To find the pressure at which the density of W2MoS9 (Cmmm) comes to 3.917 g/cm³, give or take 0.010 g/cm³, I did a series of PBE runs in SIESTA. The only settings available for runs are 0, 1.5, 3 and 4.5 GPa.

Starting at 0 GPa, I get 3.698 g/cm³. The result so far is too low. Since pressure raises the density, I moved to 3 GPa, which gives 3.848 g/cm³.

The linear estimate from the last two points is about 4.4 GPa. I ran the closest available setting, 4.5 GPa, and got 3.918 g/cm³. This lies within the tolerance, which ends the search after three runs.